The target is a Debye temperature of 380 K, within 6 K. The candidates are 9 crystals of space group P6_3/mmc that contain magnesium. One candidate at a time is calculated with PBEsol in VASP.

The following table lists each candidate with its mean atomic mass.

| candidate | mean atomic mass (u) |
|---|---|
| BaMg2 | 61.98 |
| Mg3Be | 20.48 |
| MgHfSi | 76.96 |
| Mg3Cd | 46.33 |
| Li2MgPb | 61.35 |
| SrMg2 | 45.41 |
| Mg | 24.30 |
| Li2MgSn | 39.22 |
| Mg3In | 46.93 |

For crystals of space group P6_3/mmc that contain magnesium, the mean atomic mass and the Debye temperature tend to move in opposite directions. A higher mean atomic mass usually means a lower Debye temperature. The search uses this pattern.

1. The first candidate is MgHfSi. Its Debye temperature comes out as 354 K.
2. A result that is too low calls for a lower mean atomic mass. The candidate BaMg2 has 61.98 u. It yields 221 K.
3. The result for BaMg2 moved away from the target. This runs against the rule of thumb. So the mean atomic mass is not all that counts. The search goes on. A result that is too low calls for a lower mean atomic mass. The candidate Mg has 24.30 u. It yields 382 K.

This result meets the target of 380 K. The search ends with this crystal.